Finding the biaxial strain in the (010) plane that gives Pb4Te2SeS (Pmm2) a chosen in-plane stress

For Pb4Te2SeS (Pmm2), the in-plane stress depends on the biaxial strain in the (010) plane. The search seeks an in-plane stress of 1.14 GPa, within 0.20 GPa. The calculations use Quantum ESPRESSO 7.5 with PBEsol. Calculations are available only at -1.6, -0.8, +0.8 and +1.6 %.

The first run is made at +1.6 %. The result is 1.89 GPa. So far the value was too high. The search moved to +0.8 % because more stretching needs more tensile stress. This run gave 1.05 GPa. This is close enough to the target. The search took two runs in all. Interpolation between the runs gives exactly 1.14 GPa at about +0.886 %.